# Which strain along [001] under uniaxial stress gives SnPbSeS (Pmm2) the density I wanted

The question is at which strain along [001] under uniaxial stress the density of SnPbSeS (Pmm2) reaches 7.124 g/cm³, within 0.007 g/cm³. I answered it with LDA calculations in CP2K 2026.2. I can only run the calculations at -4.5, -3, -1.5 and 0 %, so the answer has to come from one of those settings.

At −3 % the first calculation gives 7.218 g/cm³. So far the value is too high. We know that stretching a crystal usually lowers its density, so the next setting I tried was −1.5 %. It gave 7.169 g/cm³. The straight line through the last two results hits the target around −0.1 %. The closest setting is 0 %, and that gives 7.122 g/cm³. This is close enough to 7.124 g/cm³, so no further runs were needed.

If it helps, all the runs mentioned above are collected below, oldest first.

| strain (%) | density (g/cm³) |
|---|---|
| −3 | 7.218 |
| −1.5 | 7.169 |
| 0 | 7.122 |